### Screening crystals that contain oxygen by band gap

Target: a band gap of 1.9 eV, within 0.1 eV. Candidates: 9 crystals that contain oxygen. Each is calculated in turn with PBEsol, using GPAW 26.7.0.

From earlier calculations, the candidates have the following formation energies:

| candidate | structure | formation energy (eV/atom) |
|---|---|---|
| ZnCoO2 | R-3m | −0.9399 |
| RuBiO3 | cubic perovskite | −0.7699 |
| ZnAl4CdO8 | F-43m | −2.5637 |
| K2Zn2O3 | P2_1/c | −1.4049 |
| Zn3CdO4 | Pm | −1.3268 |
| CdCuO2 | P2_1/m | −0.7416 |
| YScO3 | Cm | −3.5246 |
| TiZn2SiO6 | R3 | −2.2832 |
| Mg6SO5 | P2/m | −2.3906 |

Earlier results for crystals that contain oxygen show that those with a higher formation energy mostly have a smaller band gap. This guides the choice.

Starting with RuBiO3, the calculation gives 0.0 eV.

To raise the result, the next crystal has a lower formation energy: Mg6SO5, −2.3906 eV/atom, giving 1.9 eV.

With this result the target 1.9 eV is met, and this crystal is the answer.